Setting the volume per atom of Nb2CN (Pmmm) by means of strain along [010] under uniaxial stress

At which strain along [010] under uniaxial stress does the volume per atom of Nb2CN (Pmmm) come to 11.131 Å³, within 0.006 Å³? The search answers this with PBE calculations in VASP 6.6.1. Calculations are available only at 0, +0.75, +1.5 and +2.25 %.

The search starts at 0 %. The result is 11.052 Å³.
A result that is too low calls for a change of setting. The change is chosen because stretching a crystal usually gives it more volume. +0.75 % is taken next. It yields 11.093 Å³.
By a straight line through the last two results, the target lies at about +1.45 %. Of the available settings, +1.5 % is nearest. It yields 11.133 Å³.
The result matches the target of 11.131 Å³ within the tolerance. No further run is needed.